A formation energy of -2.961 eV/atom, within 0.100 eV/atom, is sought among 15 crystals that contain niobium. For this purpose, the candidates are calculated individually with VASP 6.6.1 at the r2SCAN level. Earlier calculations provide the mean nearest-neighbour distance of every candidate, as summarised in the table below.

```
candidate           mean nearest-neighbour distance (Å)
TaNbSb2 (Imm2)                                     2.79
Ta3NbO10 (Pmm2)                                    1.93
Ta2NbC3 (Cmmm)                                     2.23
Ti3Nb2V2N7 (R3m)                                   2.11
TiTaNbAl9 (Fmm2)                                   2.70
TaNb5C6 (Amm2)                                     2.27
TaNb3O10 (Pm)                                      1.85
HfTiNb2C4 (R3m)                                    2.23
HfTaNbN3 (P3m1)                                    2.21
ZrHf3Nb2N6 (P-3m1)                                 2.23
Ti3TaNbRu5 (Pm)                                    2.67
TaNbSi2 (P4/mmm)                                   2.57
Nb2W3 (I4/mmm)                                     2.77
Ta3NbC4 (Cmmm)                                     2.23
TiNb2Cu6Pt (P4mm)                                  2.57
```

Candidates were chosen with reference to earlier results for crystals that contain niobium, which show that a larger mean nearest-neighbour distance mostly goes with a higher formation energy.

The search is started with Ti3TaNbRu5, which gives -0.636 eV/atom. This result is too high, so a crystal with a smaller mean nearest-neighbour distance is taken next: Ta3NbO10, with a mean nearest-neighbour distance of 1.93 Å. It gives -3.034 eV/atom. This crystal is thus the one sought, and no further candidates were calculated. In total, two runs were made.